## Setting the band gap of CsPbCl3 (cubic perovskite) through the uniaxial strain along z

The aim here is to find the uniaxial strain along z that gives CsPbCl3 (cubic perovskite) a band gap of 2.05 eV within 0.01 eV. All calculations were done with PBE in the unnamed plane-wave code. Only -3, -2.4, -1.8, -1.2, -0.6 and 0 % can be used as settings.

At 0 %, the first calculation yields 2.21 eV. First run: an extreme setting, and the value is too high. There is nothing further out in that direction, so the search moves the other way. −1.8 % gives 2.10 eV. Drawing a straight line through the two most recent results puts the target at roughly −2.62 %. The nearest setting I can use is −2.4 %. It gives 2.05 eV. This falls within the tolerance, which ends the search after three runs.